I look for the biaxial strain in the (10-10) plane that gives Ru2B3 (P6_3/mmc) a mean nearest-neighbour distance of 2.024 Å, within 0.001 Å. Method: LDA, run in VASP. Only -1, 0, +1 and +2 % can be computed, so I stay with those.

I begin with 0 % and get 2.034 Å.

Current result: too high. Because stretching a crystal usually moves its atoms apart, the next setting is −1 %. It gives 2.024 Å.

That is within the tolerance, so I stop here.